Which of 11 crystals of space group P4/mmm has a formation energy of −3.5541 eV/atom, within 0.1000 eV/atom? The formation energy was calculated for one candidate at a time with PET-MAD-S 1.6 in UPET. Each candidate is listed below together with its known mean atomic mass.

```
candidate  mean atomic mass (u)
K2AlF5                       25
CsKF2                        53
Rb2NaBiF6                    52
HfWCN                        97
CsScBrCl2                    66
NaBi                        116
TiIr2W                      154
InPt6P                      165
CdSnS2                       74
TaNbAl6                      54
AlTlF4                       51
```

Within crystals of space group P4/mmm, the mean atomic mass and the formation energy have mostly risen together in earlier results, those with a higher mean atomic mass having a higher formation energy. The next candidate is chosen accordingly.

The search begins with CdSnS2, which gives −0.5543 eV/atom.

The value lies above the target. AlTlF4, whose mean atomic mass is lower at 51 u, is therefore calculated next and gives −3.2747 eV/atom.

The next candidate is K2AlF5, selected for its lower mean atomic mass of 25 u, since the previous value was too high. Its result is −3.5462 eV/atom.

The result falls within the tolerance, so this crystal is the one that was looked for, and the search ends after three runs.